Sought is the pressure at which Ti6GaBSb (P-6) has a change in volume per atom of -7.488 %, within 0.300 %. Calculations with PBE in VASP 6.6.1 are used. The settings available for runs are limited to 4, 8, 12 and 16 GPa.

Starting at 4 GPa, the result is -2.909 %. The opening run at the outermost setting gave too high a value. The search was accordingly continued on the only side left, with 12 GPa, for which -7.646 % was obtained. This result lies within the tolerance of the target value, so no further runs were made.